At what pressure does the volume per atom of MgCdSn2O6 (R3) come to 11.727 Å³, within 0.040 Å³? Calculations with PBEsol in VASP provide the answer. I could run the calculations only at the following settings: 0, 2.5, 5 and 10 GPa.

The first run, at 0 GPa, gave 12.134 Å³. It is known that pressure lowers the volume per atom. Because the current value was too high, this pointed to 2.5 GPa as the next setting, and the run there gave 11.927 Å³.

A linear estimate from the last two results puts the target near 4.9 GPa. I used the closest available setting, 5 GPa, which gave 11.736 Å³. With this value inside the tolerance, I ended the search, having made three runs.